At which pressure does the volume per atom of Hf2Sn2TeS7 (Cm) reach 24.681 Å³, within 0.100 Å³? Runs with r2SCAN in VASP answer this. The available settings are 0, 2, 4 and 6 GPa. No other setting can be run.

A first run at 6 GPa yields 22.083 Å³.

It is known that pressure lowers the volume per atom. Because the current value is too low, the next run used 4 GPa and obtained 22.808 Å³.

The last two runs, joined by a straight line, point to about -1.2 GPa. At 0 GPa, the nearest available setting, the result is 24.710 Å³.

Since the result is within the tolerance, the search ends.